To find the pressure at which Ti (P6/mmm) attains a lattice parameter a of 4.522 Å, within 0.005 Å, we performed a series of rev-vdW-DF2 calculations with CP2K 2026.2. Since runs are possible only at 0, 2, 4 and 8 GPa, the answer is restricted to these values.

We began at 0 GPa, where the calculation yields 4.545 Å. It is known that pressure usually shortens the lattice parameters. As the current result was too high, this pointed to 2 GPa as the next setting, and the run there gave 4.519 Å.

The result is thus within the tolerance, and the search concluded after two runs in total. Interpolation between the existing runs indicates that exactly 4.522 Å corresponds to a setting of about 1.77 GPa.